Which of 10 crystals that contain cobalt has a density of 10.952 g/cm³, within 0.200 g/cm³? To find out, we run PBEsol calculations in VASP, one candidate per run. For every candidate, we already know the mean atomic mass, listed here:

<table>
<tr><th>candidate</th><th>structure</th><th>mean atomic mass (u)</th></tr>
<tr><td>NbCoRu2</td><td>P4/mmm</td><td>88</td></tr>
<tr><td>CoNi2Pd</td><td>I-4m2</td><td>71</td></tr>
<tr><td>Mn3In2Co3</td><td>P-4m2</td><td>71</td></tr>
<tr><td>Al3CoNi3Pt</td><td>Pm</td><td>64</td></tr>
<tr><td>Co2NiIrSi8</td><td>C2/m</td><td>49</td></tr>
<tr><td>Zn2Co2Ru2SiGe</td><td>P-4m2</td><td>69</td></tr>
<tr><td>AlCo3</td><td>Cu3Au type</td><td>51</td></tr>
<tr><td>FeCoNiPt</td><td>Cm</td><td>92</td></tr>
<tr><td>Fe2Co6NiSi3</td><td>I4/mmm</td><td>51</td></tr>
<tr><td>CoPt</td><td>CsCl type</td><td>127</td></tr>
</table>

Because earlier results for crystals that contain cobalt show a higher mean atomic mass mostly paired with a higher density, the mean atomic mass guides which candidate to try.

The first candidate is CoNi2Pd, and it gives 10.182 g/cm³.

Below the target. Next is NbCoRu2, whose mean atomic mass is higher at 88 u, giving 10.969 g/cm³.

This is the crystal that meets 10.952 g/cm³, and we stop.